Here we have 14 crystals of space group P4mm, and we look for one with a formation energy of -2.60 eV/atom, within 0.10 eV/atom. The formation energy is calculated for one candidate at a time with MACE-MPA-0 in MACE 0.3.16.

From earlier calculations we already know the mean nearest-neighbour distance of each candidate. Here they are:

| candidate | mean nearest-neighbour distance (Å) |
|---|---|
| Mn2AlGaPb2 | 2.704 |
| Ca2TeSe | 3.038 |
| BaSrHfSnO6 | 2.231 |
| LiNbO3 | 1.941 |
| CoNiCu2 | 2.486 |
| InCu9SnSb | 2.728 |
| AlInCoRu | 2.604 |
| IrRuSiGe | 2.551 |
| Mn3ZnAl5Cu3 | 2.597 |
| Al3NiPtIr | 2.563 |
| Mg2CdSnO4 | 2.084 |
| KIn2PC | 2.537 |
| Mg2ZnCdO4 | 2.091 |
| EuSnCl2O2 | 2.468 |

Earlier results for crystals of space group P4mm show that those with a larger mean nearest-neighbour distance mostly have a higher formation energy. We use this to guide our choice.

We begin with AlInCoRu, and the result is -0.21 eV/atom. That is too high, so next we try a crystal with a smaller mean nearest-neighbour distance: LiNbO3, whose mean nearest-neighbour distance is 1.941 Å. It gives -2.59 eV/atom. This crystal matches the target of -2.60 eV/atom, so we are done after two runs.